The formation energy of Zn2SiGeN4 (P2_1) as a function of share of Zn replaced by Mg

At which share of Zn replaced by Mg does Zn2SiGeN4 (P2_1) have a formation energy of -1.0067 eV/atom, within 0.0200 eV/atom? Calculations with PBEsol in VASP provide the answer. We cannot choose the setting freely, because runs are possible only at 0, 25, 50, 75 and 100 %.

Our first run is at 50 %. It gives -0.8265 eV/atom. We are above the target, and with only one run the way forward is not clear. At 75 % the value is -0.9225 eV/atom. A straight line through the last two runs reaches the target at about 97 %. The nearest setting available is 100 %, which gives -1.0167 eV/atom. This result is close enough to the target of -1.0067 eV/atom, and the search stops after three runs.